The task was to find, by calculation with PBEsol in VASP 6.6.1, the biaxial strain in the (111) plane at which Ni3Pt (Cu3Au type) has a magnetocrystalline anisotropy energy of 0.0597 meV/atom within 0.0090 meV/atom. Keep in mind that we can run it at -1, 0, +1 and +2 %, and at no other setting.

At −1 %, the first calculation gave −0.0395 meV/atom. Next comes 0 %, with a result of 0.0000 meV/atom. The reason for this choice is that the first run, at an end of the available settings, gave a value that was too low, which leaves only one side open. That is an improvement, but not yet enough, so the next setting was +1 %, further in the same direction. It gave 0.0576 meV/atom. That meets the target within the tolerance, so there was no need to go further. In all, the search used three runs.